# Choice of a crystal with a prescribed mean nearest-neighbour distance from crystals of space group Fm-3m

Which of 11 crystals of space group Fm-3m comes to a mean nearest-neighbour distance of 2.241 Å, within 0.010 Å? Calculations with CHGNet 0.3.0 in the chgnet package, made one candidate at a time, answer this. The mean atomic mass of each candidate is already known and is listed below.

```
candidate  mean atomic mass (u)
Ba2YTaO6                   64.1
Cs2LiInF6                  50.2
Cs2NaInF6                  51.8
BaSrTi2O6                  41.7
Ba2YNbO6                   55.2
Cs2KInF6                   53.4
La2TiNiO6                  48.0
K2ReBr6                    82.6
Cs2RbInF6                  58.0
Ba2ZrHfO6                  64.0
Zr3PbO4F6                  47.1
```

Among crystals of space group Fm-3m, a higher mean atomic mass has mostly gone with a larger mean nearest-neighbour distance in earlier results. This guided the choice of candidates. I began with La2TiNiO6, which gave 2.112 Å. To bring the value up, I chose Ba2YNbO6, whose mean atomic mass is higher at 55.2 u. Its result was 2.251 Å. This crystal is the one that was sought, and the search ended after two runs.